# ZnAlAsS (R3m): steering its band gap with the share of As replaced by P

We look for the share of As replaced by P that gives ZnAlAsS (R3m) a band gap of 1.28 eV, within 0.05 eV, using PBEsol calculations in VASP. The available runs cover 0, 33.3, 66.7 and 100 % and nothing in between.

Starting from 66.7 %, the calculation gives 1.70 eV. That is too high, and a single run does not show which way to go, so a second run follows at 100 %. It gives 1.97 eV. Treating the change between the last two runs as linear, we expect the target near 15 %. The run at 0 %, the nearest available, gives 1.16 eV. One result at 0 % lies on one side of the target and one at 66.7 % on the other, so we run at 33.3 % in between and obtain 1.42 eV. The search ends without a match. The target, 1.28 eV, falls between the results for 0 % and 33.3 %, two adjacent settings, yet both miss it by more than the tolerance. The nearest result is 1.16 eV, from 0 %. Drawing a straight line between the two results puts the target at roughly 15 %.